Which strain along [100] under uniaxial stress gives Ta3MoSe8 (Imm2) a density of 8.044 g/cm³? The tolerance is 0.005 g/cm³. Runs with rev-vdW-DF2 in VASP 6.6.1 settle this. The permitted settings are -1, -0.5, 0, +0.5 and +1 %. Runs at other settings are not possible.

A first calculation at 0 % yields 8.090 g/cm³.

It is known that stretching a crystal usually lowers its density. The value reached so far is too high. The next run therefore uses +0.5 %. Its result is 8.067 g/cm³.

A linear estimate from the last two runs puts the target near +1.00 %. The run is made at +1 %, the closest setting. The result is 8.044 g/cm³.

This is close enough to the target. No further runs are needed.